**On the pressure required for a given volume per atom of SiO2 (I-42d)**

For SiO2 (I-42d), the pressure is sought at which the volume per atom comes to 12.416 Å³, within 0.200 Å³. Each run is a calculation with PET-OMat-S in UPET. The set of settings at which calculations were possible is limited to 0, 2.5, 5 and 7.5 GPa.

The first calculation, at 0 GPa, gives 15.578 Å³.

Given that the present result is too high, and given that pressure lowers the volume per atom, the appropriate next setting is 2.5 GPa. It gives 14.201 Å³.

A straight line through the preceding two runs meets the target at approximately 5.7 GPa. Since 5 GPa is the nearest setting available, the calculation is made there, giving 13.161 Å³.

A straight line through the last two results reaches the target at about 6.8 GPa. The nearest available setting is 7.5 GPa, which gives 12.307 Å³.

Since this agrees with the target of 12.416 Å³ to within the tolerance, the search concludes after four runs.